At which pressure does the lattice parameter a of Si3N4 (I-43d) hit 6.438 Å, within 0.003 Å? We find out by running SevenNet-l3i5 calculations in SevenNet 0.13.0. For this study, runs are limited to 0, 2, 4, 6 and 8 GPa, with nothing in between.

Starting point: 0 GPa, which gives 6.487 Å. So far the result is too high. We know that pressure usually shortens the lattice parameters, so that points to 2 GPa as the next setting. It gives 6.470 Å. From the last two runs, a linear estimate lands at about 5.8 GPa. The closest setting we can use is 6 GPa. Result: 6.438 Å. Good enough: it is inside the tolerance band around 6.438 Å, so no further runs are needed.